# Ba2LaSbO6 (R-3): finding the biaxial strain in the (0001) plane that gives the wanted minimum direct gap

This report tracks a search: we vary the biaxial strain in the (0001) plane for Ba2LaSbO6 (R-3) until its minimum direct gap reaches 4.159 eV within 0.007 eV, calculating with LDA in Quantum ESPRESSO 7.5. All structures have already been relaxed with PBEsol, and we use them as they are. At present the workflow accepts just the settings -1.5, -1, -0.5 and 0 %.

Our first run uses 0 % and returns 4.029 eV. At the outermost setting the first run gives a value that is too low. The remaining candidates all lie on one side, and the next run, with -0.5 %, gives 4.074 eV.

A linear estimate from the last two runs puts the target near -1.44 %. We run the nearest available setting, -1.5 %, and get 4.161 eV. This lies within the tolerance, and the search closes after three runs.

The table below lists all runs described above, in the order in which we made them.

```
strain (%)  minimum direct gap (eV)
0                             4.029
-0.5                          4.074
-1.5                          4.161
```